A computational search of crystals that contain nitrogen for a specified Debye temperature

The Debye temperature is to be calculated, candidate by candidate, for 14 crystals that contain nitrogen until one matches 1339.46 K within 40.00 K. All runs use GFN1-xTB in tblite 0.8.0. For all candidates, the mean atomic mass is available beforehand:

| candidate | mean atomic mass (u) |
|---|---|
| Si2PbN4 (Imma) | 46 |
| AlGa4As4N (I-4m2) | 62 |
| Ti5C2N3 (C2/m) | 31 |
| ScGa4InN6 (Cm) | 44 |
| B6AsN5 (Cm) | 17 |
| Al4As3N (Pmm2) | 43 |
| InB3N4 (P-43m) | 25 |
| Si2SnN4 (Imma) | 33 |
| B8P3N5 (Cm) | 16 |
| Si2PbN4 (I-42d) | 46 |
| Ti3CN2 (C2/c) | 31 |
| HfSi4GeN8 (P1) | 34 |
| V3CN2 (C2/m) | 32 |
| AlGa6As5N2 (Cm) | 61 |

Prior data on crystals that contain nitrogen link a higher mean atomic mass with a lower Debye temperature in most cases. This relation directs the search.

The search begins with Si2PbN4 (I-42d). Its calculated Debye temperature is 467.83 K.

The value is too low. Next comes B8P3N5, with a lower mean atomic mass of 16 u, giving 1327.54 K.

The search concludes with this crystal, which matches the target.